The question is at what biaxial strain in the (10-10) plane the mean nearest-neighbour distance of ZnHgSeS (P3m1) reaches 2.383 Å, to within 0.002 Å. It is answered by calculations with r2SCAN in GPAW. The set-up allows -4.5, -3, -1.5 and 0 % only, so any answer has to come from one of these.

At −3 % the calculation returns 2.392 Å.

Because stretching a crystal usually moves its atoms apart, and the current value is too high, −4.5 % is the setting to try next. It gives 2.382 Å.

−4.5 % gives 2.382 Å, close enough to 2.383 Å. Search closed after two runs.

Between the runs, an interpolation puts the exact value of 2.383 Å at about −4.35 %.